Our question is this: which biaxial strain in the (100) plane brings the density of states near the Fermi level of HfPtTe2Se2 (Pm) to 0.33 states/eV per atom, to within 0.01 states/eV per atom? To find out, we run calculations with PBE+D3(BJ) in GPAW 26.7.0. The available settings are -4.5, -3, -1.5 and 0 %, and runs can only be done at these values.

The calculation at 0 % comes first and gives 0.25 states/eV per atom. Here is what we know so far: the first run used the end of the range, and its value is too low. The remaining settings all lie on one side of it. Trying −1.5 % next, we get 0.27 states/eV per atom. We moved in the right direction, but not far enough yet. The next run is at −3 %, and it gives 0.30 states/eV per atom. With a straight line through the two latest results, we expect the target near −4.5 %. The nearest setting we have is −4.5 %, and there we get 0.34 states/eV per atom. This result is within the tolerance, and we are done after four runs.